So, for ZrHf3Se8 (single layer), we're looking for the biaxial strain in its plane where the electron affinity comes out at 4.266 eV, within 0.005 eV. Each run is a PBE0@PBE calculation in GPAW. These calculations start from structures relaxed earlier with another method, namely PBE. Here the choice is fixed in advance: a run is possible at 0, +0.75, +1.5 and +2.25 % and at no other setting.

The first run, at +0.75 %, gives 4.304 eV. The result is too high. To find out which way to go, we need a second point, taken at +2.25 %, and it comes out at 4.251 eV.

A straight line through the last two runs hits the target at about +1.83 %. The nearest available setting is +1.5 %, and there we get 4.277 eV. Here the target, 4.266 eV, is bracketed by +1.5 % and +2.25 %, and there is nothing available in between. Neither result is close enough. +1.5 % comes nearest, at 4.277 eV. Interpolating linearly, the target would sit at roughly +1.82 %.

Below is every run from the steps above, kept in the order they happened.

```
strain (%)  electron affinity (eV)
0.75                         4.304
2.25                         4.251
1.5                          4.277
```